Cu3SbS4 (I-42m) and biaxial strain in the (100) plane: a step-by-step search for a wanted strain normal to the plane

Here we search for the biaxial strain in the (100) plane that brings the strain normal to the plane of Cu3SbS4 (I-42m) to 3.98 %, to within 0.40 %. Each trial is a calculation with r2SCAN in VASP 6.6.1. Only -3, -1.5, +1.5 and +3 % are available as settings for the runs, and any answer must be chosen from among them.

To get started, we calculate at +1.5 % and obtain -1.91 %. Because the current value is too low, we need to push it the other way. Here a basic physical fact helps: a crystal that is stretched in a plane usually gets thinner across it. Following it, we choose -3 % and obtain 3.85 %. The result lies within the tolerance, which means the search is finished. Reaching 3.98 % took two runs.